**Tuning the volume per atom of InAlN2 (P-6m2) by pressure**

Using PET-MAD-S 1.6 in UPET, we search for the pressure that gives InAlN2 (P-6m2) a volume per atom of 12.486 Å³, within 0.050 Å³. Only the settings 0, 4, 8 and 16 GPa were available for the calculations.

We start at 16 GPa, which gives 11.607 Å³. The value so far is too low. Since pressure lowers the volume per atom, the next setting should lie on the side that corrects this, so we try 4 GPa, which gives 12.259 Å³.

The straight line through the last two points meets the target at roughly −0.2 GPa. At 0 GPa, the closest available setting, the result is 12.520 Å³. With this result inside the tolerance, we can stop the search.

All of the runs described above are gathered in the table that follows, in the order they were made.

| pressure (GPa) | volume per atom (Å³) |
|---|---|
| 16 | 11.607 |
| 4 | 12.259 |
| 0 | 12.520 |